Matching a required density of states near the Fermi level among crystals of space group I4/mmm that contain nitrogen

Here the task is to find, among 9 crystals of space group I4/mmm that contain nitrogen, a crystal with a density of states near the Fermi level of 0.581 states/eV per atom, within 0.010 states/eV per atom. The density of states near the Fermi level is calculated in the unnamed plane-wave code with r2SCAN+SOC, candidate by candidate. The table below lists the mean nearest-neighbour distance of each candidate, taken from calculations made earlier.

| candidate | mean nearest-neighbour distance (Å) |
|---|---|
| W2MoN3 | 2.1217 |
| Th2SbN2 | 2.6003 |
| Ti4CN2 | 2.0779 |
| ZrTi3N4 | 2.1425 |
| ZrNb3N4 | 2.2195 |
| ZrV3N4 | 2.0806 |
| Hf2TiCN2 | 2.2022 |
| Hf4CN2 | 2.2379 |
| ZrHf3N4 | 2.2553 |

Since earlier results for crystals of space group I4/mmm that contain nitrogen mostly pair a larger mean nearest-neighbour distance with a lower density of states near the Fermi level, the candidates are chosen accordingly. The first candidate is Hf2TiCN2, whose density of states near the Fermi level comes out as 0.264 states/eV per atom. The value falls short of the target, so the search moves to a smaller mean nearest-neighbour distance, taking Ti4CN2 (2.0779 Å). Its result is 0.586 states/eV per atom. The result agrees with 0.581 states/eV per atom within the tolerance, which identifies this crystal as the one sought.